Choosing the pressure at which Ga2BP3 (Imm2) attains a required mean nearest-neighbour distance

This section looks for the pressure at which the mean nearest-neighbour distance of Ga2BP3 (Imm2) comes to 2.08 Å (to within 0.01 Å). The calculations use PET-MAD-S 1.6 in UPET. Calculations can be run only at the following settings: 0, 5, 10 and 20 GPa.

Starting at 0 GPa, we obtain 2.11 Å. So far the result is too high. Given that pressure usually brings the atoms closer together, the setting on the side indicated is 10 GPa, and it yields 2.06 Å. Drawing a straight line through the last two results, we expect the target at about 6.0 GPa. The nearest setting we can use is 5 GPa. It gives 2.08 Å. The result falls within the tolerance, so no further runs are needed. In all, three runs were made.

All of the runs set out above are collected in the following table, in the order in which they were made.

| pressure (GPa) | mean nearest-neighbour distance (Å) |
|---|---|
| 0 | 2.11 |
| 10 | 2.06 |
| 5 | 2.08 |